The target is a mean nearest-neighbour distance of 2.15 Å, with a tolerance of 0.04 Å. We compute candidates from 12 crystals of space group P-4m2 one after the other, using MACE-MPA-0 in MACE. The mean atomic mass is already known for every candidate. The table lists it:

| candidate | mean atomic mass (u) |
|---|---|
| La2FeRuSi2 | 81.82 |
| Zr2HfSiS8 | 53.79 |
| Ga2AsP | 61.34 |
| SiGe3O8 | 31.16 |
| ZrHf3O8 | 62.89 |
| Cd2TeSe | 107.85 |
| Hf4TiSi2SnO16 | 49.70 |
| GeSn3 | 107.19 |
| YTaO4 | 55.64 |
| In4Sb3N | 104.82 |
| NiIrRu2Ge2 | 99.72 |
| GaInP2 | 61.62 |

For crystals of space group P-4m2, earlier results link a higher mean atomic mass with a larger mean nearest-neighbour distance in most cases. The next choice relies on this. We start with Ga2AsP. The calculation gives 2.42 Å. Too high. Next comes SiGe3O8, with a lower mean atomic mass of 31.16 u. We obtain 1.68 Å. From a linear estimate through the last two points, the target lies at a mean atomic mass of about 50.33 u. Hf4TiSi2SnO16, at 49.70 u, comes closest and returns 1.82 Å. This is too low, so we take a crystal with a higher mean atomic mass next: YTaO4, whose mean atomic mass is 55.64 u. It gives 2.14 Å. The value meets the target of 2.15 Å within the tolerance, so this crystal is the one we want.